# Finding the pressure that gives Ca2CdSnCl8 (P4mm) a set minimum direct gap

We want to find the pressure at which the minimum direct gap of Ca2CdSnCl8 (P4mm) reaches 2.120 eV, within 0.010 eV. We answer this with calculations using PBE+D3(BJ) in VASP. The runs are limited to 0, 1.5, 3 and 4.5 GPa.

We start at 3 GPa. The result is 2.195 eV. This is above the target. We cannot yet tell which way to move. A second run at 4.5 GPa gives 2.127 eV. That is close enough to the target of 2.120 eV. The search stops here.